## Which of the crystals of space group Pmm2 has the target maximum atomic spin moment?

The aim is to find, among 8 crystals of space group Pmm2, one whose maximum atomic spin moment is 1.528 μB to within 0.030 μB. Each candidate is calculated in turn with vdW-DF-cx, using SIESTA 5.4.2. All calculations start from structures relaxed with PBEsol.

The table below lists the density of states near the Fermi level for each candidate, taken from earlier calculations.

```
candidate	DOS within 0.2 eV of the Fermi level (states/eV per atom)
MnFeCo2Ni4	1.0
Fe2Ni3PdPt2	0.8
CrFeCoNi	1.0
HfFeCoNi	0.9
CoNiRu	1.3
MnFeCoNi	1.2
TiFeCoNi	0.9
FeCoNiPd	1.0
```

Past results for crystals of space group Pmm2 point the way: a higher density of states near the Fermi level has mostly come with a smaller maximum atomic spin moment, and the choice follows from that.

The search begins with HfFeCoNi. Its maximum atomic spin moment is 2.621 μB.

Being too high, this points towards a higher density of states near the Fermi level. The candidate CoNiRu, with a density of states near the Fermi level of 1.3 states/eV per atom, gives 1.531 μB.

That matches the target of 1.528 μB, and the search ends after two runs.